Which biaxial strain in the (100) plane puts the density of FeNi4Ir2Ge (P4/mmm) where we want it

We want the biaxial strain in the (100) plane at which FeNi4Ir2Ge (P4/mmm) has a density of 12.692 g/cm³, give or take 0.010 g/cm³. The runs below use MACE-MPA-0 in MACE 0.3.16. For this one, runs can be done at -1.5, -1, -0.5 and 0 % and nowhere in between.

A first calculation at 0 % comes out at 12.554 g/cm³. At this point the result is too low. The physics helps here: stretching a crystal usually lowers its density. So -0.5 % is the sensible next step, and it returns 12.623 g/cm³. A straight line through the last two runs reaches the target at about -1.00 %. The nearest available setting is -1 %, which gives 12.689 g/cm³. The result is within the tolerance around the target, which ends the search after three runs.